### Finding the shear strain between [110] and [001] that gives GaN (zinc blende) a chosen maximum zone-centre phonon frequency without LO shift

In this part I wanted to find out at which shear strain between [110] and [001] the maximum zone-centre phonon frequency without LO shift of GaN (zinc blende) reaches 554.3 cm⁻¹, within 0.5 cm⁻¹. To answer this I ran calculations with PBEsol+D3(BJ) in the unnamed code. The settings available to me were 0, +1.5, +3 and +4.5 %, and no others.

The first calculation was at 0 %, and the result was 550.5 cm⁻¹. The starting setting was already at the limit of the range, and the value was too low, so only one direction was left to search. The run with +1.5 % gave 554.4 cm⁻¹. That is close enough to the target of 554.3 cm⁻¹, and the search ended after two runs. If I interpolate between the runs, exactly 554.3 cm⁻¹ would be reached at about +1.46 %.